The goal here is to find the biaxial strain in the (0001) plane at which SiGe5N8 (R-3m) has a volume per atom of 10.204 Å³, within 0.030 Å³. We answer this with PET-OMat-S+D3(BJ), using UPET. Keep in mind that the settings are fixed in advance. Only 0, +1, +2 and +3 % can be used.

The search begins with a run at +2 %, which gives 10.039 Å³. We know that stretching a crystal usually gives it more volume. With the current value too low, this points to +3 % as the next setting, which gives 10.212 Å³. This is within the tolerance, so the search ends after two runs. An interpolation between the runs places the exact value of 10.204 Å³ near +2.95 %.